The goal is a density of 6.19 g/cm³ for ZnCdO2 (R3m), within 0.01 g/cm³. We change the biaxial strain in the (0001) plane and calculate the density with PBEsol, using VASP. The available settings are -1, -0.5, 0, +0.5 and +1 %. No other values can be used.

We start at 0 %. The result is 6.26 g/cm³.

So far the result is too high. We use a known fact here: stretching a crystal usually lowers its density. This points to +1 %, which gives 6.19 g/cm³. The result is within the tolerance. The search is done.